Using PBE+D3(BJ) in GPAW 26.7.0, we look for the biaxial strain in the (0001) plane at which the band gap of NiCl2 (R-3m) comes to 0.94 eV, with a tolerance of 0.01 eV. Our runs are limited to the settings -4.5, -3, -1.5 and 0 %.

The first run, at 0 %, gives 1.04 eV. I start at one end of the range, and the result is too high. This leaves settings on one side only. With -3 %, the value becomes 0.94 eV. This lies within the tolerance of the target, so the search ends after two runs.